Finding the pressure for a set band gap in SrSnO3 (cubic perovskite)

At which pressure does the band gap of SrSnO3 (cubic perovskite) come to 3.51 eV, within 0.04 eV? Calculations with HSE06@PBE in GPAW 26.7.0 answer this. Before these calculations, a relaxation with r2SCAN fixed the crystal structures. Runs are possible at 0, 2.5, 5 and 10 GPa only.

Starting at 10 GPa, the calculation gives 3.90 eV. The first result, from a setting at the end of the range, lies above the target. The remaining settings all lie on one side, and the search picks 2.5 GPa from them. This run returns 3.33 eV. A linear estimate from the last two runs puts the target near 4.9 GPa. The run at 5 GPa, the closest setting available, gives 3.53 eV. This result is close enough to 3.51 eV, and the search ends after three runs.